Search among crystals that contain magnesium for a target bulk modulus

Among 12 crystals that contain magnesium, the search looks for a bulk modulus of 176.45 GPa, allowing 3.00 GPa. Each candidate is calculated separately with PBEsol in the unnamed plane-wave code. Known values of the formation energy, from previous calculations, for all candidates:

```
candidate           formation energy (eV/atom)
Mg4TeS3 (Pm)                            −1.255
MgBeSi2As4 (I-4)                        −0.202
Mg2InCuS4 (I-42m)                       −0.957
MgHgTe2 (P3m1)                          −0.473
MgAg2SnTe3S (Cc)                        −0.318
MgGaInS4 (R3m)                          −0.789
Mg2TaSb3O12 (Cmm2)                      −2.082
MgZn3Cd2O6 (P31m)                       −1.491
MgSc (CsCl type)                        −0.030
Mg2Cd2TeS3 (Pm)                         −0.882
MgScGe (P6_3/mmc)                       −0.511
MgZn3Cd2O6 (R3)                         −1.488
```

Earlier results for crystals that contain magnesium show that those with a higher formation energy mostly have a lower bulk modulus. This guides the choice of candidates. The search starts with MgBeSi2As4, which gives 71.19 GPa. Below target, so the next candidate is MgZn3Cd2O6 (P31m), with a lower formation energy of −1.491 eV/atom. It gives 123.15 GPa. Since the value is below the target, the search moves to a lower formation energy. Mg2TaSb3O12, at −2.082 eV/atom, yields 174.81 GPa. The target is met by Mg2TaSb3O12, at 174.81 GPa, after three runs.